Among 15 crystals of space group P2/m, I searched for a Fermi velocity of 2.529 ×10⁵ m/s within 0.200 ×10⁵ m/s, running PBEsol in FLEUR for one candidate at a time. Known beforehand for each candidate is its mean atomic mass:

| candidate | mean atomic mass (u) |
|---|---|
| ScCrMo2 | 72.2 |
| AgAuPt2 | 173.8 |
| MgNbMo2 | 77.3 |
| NbWMo2 | 117.2 |
| FeCoNiPt | 92.1 |
| NbVMo2 | 83.9 |
| Mn2CoNi | 56.9 |
| NiRu2Mo | 89.2 |
| TaWMo2 | 139.2 |
| HfNbMo2 | 115.8 |
| AgAuRh2 | 127.7 |
| FeNiPt2 | 126.2 |
| MnFeCoNi | 57.1 |
| Nb2VRe | 105.7 |
| TaNb2Re | 138.2 |

Previous results for crystals of space group P2/m say that a higher mean atomic mass mostly means a higher Fermi velocity, at least within this group. The search relies on that. The first run, for TaNb2Re, gives 5.804 ×10⁵ m/s. That is above target. Next is ScCrMo2, with a lower mean atomic mass of 72.2 u. Result: 3.521 ×10⁵ m/s. Above target, so the next candidate has a lower mean atomic mass: Mn2CoNi at 56.9 u. It gives 2.607 ×10⁵ m/s. This crystal meets the target within the tolerance. Total: three runs.